The task is to find, among 13 crystals that contain tantalum, one whose effective electron mass is 0.679 mₑ to within 0.070 mₑ. Each candidate is calculated separately with LDA in VASP 6.6.1. The geometry of each crystal was taken from a previous relaxation with r2SCAN. From earlier calculations we know the minimum direct gap of each candidate. These values are collected below.

```
candidate	minimum direct gap (eV)
Mg2TaAlO6 (Fm-3m)	1.56
K2TaNbO6 (Fm-3m)	1.69
ScTa3O9 (Pnma)	2.63
Ba2TaAsO6 (Fm-3m)	2.28
KLiTa2O6 (R3m)	2.00
LiTaO3 (R-3)	4.42
ScTaO4 (Pc)	2.98
Ba2TaAlO6 (Fm-3m)	3.56
TaNbH2O6 (R-3)	2.55
Ca2TaAlO6 (Fm-3m)	3.49
K3TaO8 (I-42m)	3.23
TaNbAg2O6 (R-3)	1.50
ScTaO4 (P2_1)	3.11
```

In crystals that contain tantalum, as earlier results show, the effective electron mass is mostly larger where the minimum direct gap is larger. This points to which candidate to take.

The first candidate is ScTa3O9, with an effective electron mass of 1.051 mₑ. Too high. A smaller minimum direct gap should help, so the next candidate is Ba2TaAsO6, with a minimum direct gap of 2.28 eV. It gives 0.654 mₑ. So Ba2TaAsO6 is the crystal we were looking for. Its value of 0.654 mₑ meets the target after two runs.